## The band gap across crystals that contain gallium and the search for a target value

Using PBEsol in VASP 6.6.1, we calculate the band gap of 15 crystals that contain gallium one by one until a value of 0.84 eV, within 0.10 eV, is found.

Earlier calculations provide the volume per atom for every candidate. These values are collected below.

```
candidate             volume per atom (Å³)
GaInSbP (Pmc2_1)                      26.7
Ga2HgSe2 (R-3m)                       26.2
Sc2AlGa3N6 (Cm)                       12.2
Zn3AlGaO6 (R3m)                       10.9
InGaZnO4 (Imma)                       11.6
Al3GaSb4 (R3m)                        29.2
GaB5P6 (P31m)                         12.7
GaCoRe2 (Heusler)                     13.1
ScZr5GaTe2 (Amm2)                     21.1
AlGa2In2N5 (R3m)                      12.8
YAl2GaO6 (Cm)                         11.2
GaInAg2O4 (P-3m1)                     13.3
Ga2PN (Ima2)                          15.5
Ga5InSb6 (Cm)                         29.5
GaInAsP (I2_12_12_1)                  23.9
```

In crystals that contain gallium, as earlier results show, those with a larger volume per atom mostly have a smaller band gap. The search is directed accordingly.

1. The first candidate is Zn3AlGaO6, with a band gap of 1.28 eV.
2. The result lies above the target. Moving to a larger volume per atom, we calculate GaInAg2O4 (volume per atom 13.3 Å³) and find 0.37 eV.
3. A straight line through the last two results puts the target at a volume per atom of about 12.1 Å³. Of the crystals left, Sc2AlGa3N6 comes nearest, with 12.2 Å³, and gives 2.38 eV.
4. This is too high, so a crystal with a larger volume per atom comes next: GaCoRe2, whose volume per atom is 13.1 Å³. It gives 0.00 eV.
5. Since the result is too low, the next candidate should have a smaller volume per atom. We choose GaB5P6, with 12.7 Å³, and obtain 0.84 eV.

No further crystals need to be examined, since this one meets the target within the tolerance.